Which of the nitrogen interstitials has the required defect formation energy

In this exercise, the defect formation energy of 10 nitrogen interstitials is calculated candidate by candidate with PBEsol in VASP 6.6.1, until one is found at 3.0 eV within 0.2 eV.

The maximum shift of a host atom of each candidate is known from earlier calculations and is listed in the following table.

| candidate | crystal structure | defect | max. shift of a host atom (Å) |
|---|---|---|---|
| Au5Sb | R32 | N interstitial, cell of 25 atoms | 0.4 |
| Zr6CN5 | Cmmm | N interstitial, cell of 25 atoms | 0.2 |
| GaN | zinc blende | N interstitial, cell of 33 atoms | 0.6 |
| Al2GaN3 | P-3m1 | N interstitial, cell of 25 atoms | 0.6 |
| ZrNbCN | P3m1 | N interstitial, cell of 37 atoms | 0.2 |
| Al3CuPt | P3m1 | N interstitial, cell of 31 atoms | 0.3 |
| Hf2S | P6_3/mmc | N interstitial, cell of 25 atoms | 0.1 |
| LaGa2 | P6/mmm | N interstitial, cell of 25 atoms | 0.3 |
| MgSiN2 | I-42d | N interstitial, cell of 33 atoms | 0.6 |
| ZrAlWC | P-6m2 | N interstitial, cell of 33 atoms | 0.1 |

The choice is guided by a tendency seen in earlier results for nitrogen interstitials: a larger maximum shift of a host atom mostly goes with a higher defect formation energy.

The search starts at the N interstitial in MgSiN2, whose calculated defect formation energy is 4.0 eV. The value lies above the target, which points to a crystal with a smaller maximum shift of a host atom. For the N interstitial in Au5Sb, with 0.4 Å, the result is 2.9 eV. The result matches the target of 3.0 eV within the tolerance, so this is the crystal we were looking for.